The goal is a density of states near the Fermi level of 0.167 states/eV per atom, within 0.040 states/eV per atom, among 10 crystals that contain tungsten. We calculate candidates one by one with PBEsol in the unnamed code. For each candidate, we already know the volume per atom from previous calculations. The table collects these values.

| candidate | volume per atom (Å³) |
|---|---|
| VWPC (R3m) | 11.82 |
| WMoSiGe (Pmm2) | 15.10 |
| WMo2C3 (P-6m2) | 10.20 |
| TaW2CN2 (P-6m2) | 10.30 |
| Ti2AlW (P4_2/mmc) | 15.64 |
| Ta2WCN2 (P3m1) | 10.55 |
| NiPdW2 (Pmmm) | 13.99 |
| AlWN2 (P3m1) | 11.01 |
| Ti3W5 (Im-3m) | 15.49 |
| WN (zinc blende) | 12.32 |

The choice of candidates follows earlier results for crystals that contain tungsten, in which those with a larger volume per atom mostly show a higher density of states near the Fermi level.

We start with Ti2AlW, which gives 1.444 states/eV per atom. Too high, so we pick WMo2C3, with a smaller volume per atom of 10.20 Å³, and get 0.192 states/eV per atom. That makes this crystal the one we want, and we stop here.